Target: a transverse strain of 0.6 % for Al2GaSb3 (Imm2), to within 0.1 %, by varying the strain along [010] under uniaxial stress. Calculations were done with MACE-MPA-0 in MACE 0.3.16. We can carry out calculations at -2, -1, +1 and +2 %, and at no other settings.

Starting at -1 %, we obtain 0.3 %. A crystal that is stretched in one direction usually shrinks across it, as is well established. With the value too low, the search moves to -2 % and obtains 0.6 %. That falls within the tolerance, which ends the search after two runs.